## Volume per atom of crystals of space group R-3m: search for a set value

Task: among 11 crystals of space group R-3m, find one with a volume per atom of 18.59 Å³ (tolerance 0.50 Å³). Method: MACE-MPA-0, in MACE 0.3.16, one candidate per run.

The mean atomic mass of each candidate is already known:

| candidate | mean atomic mass (u) |
|---|---|
| In2Au3Pd3 | 142.5 |
| FeNiSi4 | 37.8 |
| LiDySe2 | 81.8 |
| Ta2Nb2MoC5 | 70.4 |
| SrPbSe2 | 113.2 |
| Al3InCd2O8 | 39.2 |
| MgCuO2 | 30.0 |
| Ti5CN4 | 30.7 |
| CrCuS2 | 44.9 |
| Cd2Ag4AuPd | 120.0 |
| SiCO4 | 17.3 |

Among crystals of space group R-3m, a higher mean atomic mass has mostly gone with a larger volume per atom in earlier results. The choice of candidate follows this trend.

The first candidate is Ta2Nb2MoC5. Its volume per atom: 11.15 Å³. Too low, so a crystal with a higher mean atomic mass is next: Cd2Ag4AuPd, with mean atomic mass 120.0 u. It gives 18.35 Å³. This crystal is the one sought, and the search ends.